Calculations with r2SCAN+rVV10 in VASP were performed for one candidate at a time, to identify which of 9 crystals that contain selenium has a volume per atom of 33.001 Å³ within 0.300 Å³.

Each candidate is listed below with its mean atomic mass, which was available before the search.

```
candidate          mean atomic mass (u)
YSe (rock salt)                    83.9
GeBi2Se4 (R3m)                    115.2
Mg8Se5S3 (I4/mmm)                  42.8
TiSn3Se7S (Pm)                     82.4
BiSeI (Pnma)                      138.3
TaWMo2Se8 (Cm)                     99.0
CdSe (wurtzite)                    95.7
SbAsTe2Se (R3m)                   106.2
Al2SeS (R3m)                       41.2
```

Within crystals that contain selenium, earlier results link a higher mean atomic mass to a larger volume per atom in most cases. The candidates were chosen on this basis.

First, TaWMo2Se8 was calculated. The result is 21.061 Å³.

This is below the target, so a crystal with a higher mean atomic mass was chosen next: BiSeI, whose mean atomic mass is 138.3 u. It gives 33.143 Å³.

The result matches the target of 33.001 Å³ within the tolerance, so this is the crystal sought.